**Finding the biaxial strain in the (010) plane that gives Al2GaInN4 (Pm) the wanted minimum direct gap**

We look for the biaxial strain in the (010) plane that gives Al2GaInN4 (Pm) a minimum direct gap of 3.17 eV, within 0.04 eV. Each run is an HSE06@PBE calculation in GPAW. The crystal structures were relaxed beforehand with another method, PBEsol. Pick the setting from this list: -2.4, -1.2, 0, +1.2 and +2.4 %. Other values cannot be run.

First we calculate at 0 %. This gives 2.86 eV. Too low. With only one run, the direction is unknown. So we try +1.2 % next and get 2.67 eV. A straight line through the last two points crosses the target near -2.0 %. The closest setting we can run is -2.4 %. It gives 3.17 eV. This is within the tolerance, so the search ends.